### Searching crystals that contain tin for a chosen volume per atom

Which of 16 crystals that contain tin has a volume per atom of 14.984 Å³, within 0.600 Å³? We calculate the volume per atom for one candidate at a time with vdW-DF-cx in VASP. The candidates and their known mean atomic mass are as follows.

```
candidate                  mean atomic mass (u)
SnO2 (Pbcn)                                  50
SnSb (CsCl type)                            120
GeSnO3 (cubic perovskite)                    48
Pd2SnBi (P-6m2)                             135
SnTeS (P3m1)                                 93
AgAu2Sn (P-6m2)                             155
BaMn2Sn2 (I4/mmm)                            97
Ge5Sn3 (P3m1)                                90
SiSn (zinc blende)                           73
SiSn (CsCl type)                             73
CuSn (R-3m)                                  91
SnSeS (P3m1)                                 77
Cu2AgSn (P-6m2)                              88
SnC7 (P-43m)                                 25
Si7Sn (Amm2)                                 39
Sn2AsI (R-3m)                               110
```

Earlier results for crystals that contain tin link the two properties: a higher mean atomic mass usually means a larger volume per atom. We use this to choose.

The first calculation, for SiSn (zinc blende), gives a volume per atom of 27.387 Å³. We need to come down, so we choose SnC7, whose mean atomic mass is lower, at 25 u. This gives 8.109 Å³. The last two results, joined by a straight line, point to a mean atomic mass of about 42 u. Nearest among the remaining crystals is Si7Sn, with 39 u. Its result is 21.824 Å³. The search stopped after three runs without a match. The guiding rule and the results place the wanted mean atomic mass between 25 u and 39 u. No untried crystal lies in this interval. The closest value, 21.824 Å³, belonged to Si7Sn.